# Screening films with (001) faces for surface energy

Calculations with PBE in Quantum ESPRESSO, carried out for one candidate at a time, are used to find which of 11 films with (001) faces has a surface energy of 0.56 J/m² within 0.10 J/m².

The mean nearest-neighbour distance of every candidate is known from earlier calculations and is given in the following table.

<table>
<tr><th>candidate</th><th>crystal structure</th><th>film</th><th>mean nearest-neighbour distance (Å)</th></tr>
<tr><td>In2B(001)</td><td>Pnnm</td><td>5.7 Å</td><td>2.301</td></tr>
<tr><td>Zr2HfN3(001)</td><td>I4/mmm</td><td>13.7 Å</td><td>2.234</td></tr>
<tr><td>TeSe(001)</td><td>P4/mmm</td><td>9.4 Å</td><td>2.821</td></tr>
<tr><td>SnTe(001)</td><td>rock salt</td><td>9.6 Å</td><td>3.099</td></tr>
<tr><td>Sn(001)</td><td>I4_1/amd</td><td>4.0 Å</td><td>2.986</td></tr>
<tr><td>InBi(001)</td><td>P4/nmm</td><td>5.0 Å</td><td>3.116</td></tr>
<tr><td>SiO2(001)</td><td>rutile</td><td>4.0 Å</td><td>1.664</td></tr>
<tr><td>InP(001)</td><td>rock salt</td><td>10.9 Å</td><td>2.717</td></tr>
<tr><td>Mo2C(001)</td><td>Pbcn</td><td>10.4 Å</td><td>2.083</td></tr>
<tr><td>MgPb(001)</td><td>C2/m</td><td>21.4 Å</td><td>3.173</td></tr>
<tr><td>Nb5CN4(001)</td><td>I4/m</td><td>8.8 Å</td><td>2.160</td></tr>
</table>

Earlier calculations on films with (001) faces indicate that mean nearest-neighbour distance and surface energy mostly move in opposite directions: a larger mean nearest-neighbour distance usually accompanies a lower surface energy. The candidates are chosen accordingly.

InP(001) is taken first and gives 0.32 J/m². This is too low, so a crystal with a smaller mean nearest-neighbour distance is taken next: In2B(001), whose mean nearest-neighbour distance is 2.301 Å. It gives 0.63 J/m². The result matches the target of 0.56 J/m² within the tolerance, so this is the crystal that was looked for.